### Searching crystals of space group P3m1 that contain tellurium for a chosen formation energy

This search goes through 10 crystals of space group P3m1 that contain tellurium to find a formation energy of −0.482 eV/atom, within 0.009 eV/atom. One candidate is calculated at a time, using SevenNet-l3i5+D3(BJ) in SevenNet.

Previous calculations provide the volume per atom for all candidates:

| candidate | volume per atom (Å³) |
|---|---|
| Al4TeSe2S | 25.96 |
| Ga3InTe4 | 30.99 |
| In4TeSe2S | 30.45 |
| BeCd3Te2Se2 | 28.42 |
| Zn3PbTe4 | 31.87 |
| Al2Ga6TeSe7 | 25.33 |
| MgZn3Te4 | 29.56 |
| GaIn3Te2Se2 | 31.40 |
| Ga4TeSe3 | 26.25 |
| Ga4TeSe2S | 25.44 |

For crystals of space group P3m1 that contain tellurium, earlier results show that the formation energy is mostly higher where the volume per atom is larger. This helps in choosing which candidate to try.

The first calculation, for Al4TeSe2S, gives −0.591 eV/atom.

Since the value is too low, BeCd3Te2Se2 is chosen next for its larger volume per atom, 28.42 Å³. It gives −0.401 eV/atom.

The result is above the target. A crystal with a smaller volume per atom is next, Ga4TeSe3 at 26.25 Å³, and it gives −0.479 eV/atom.

This is the crystal the search was aiming for.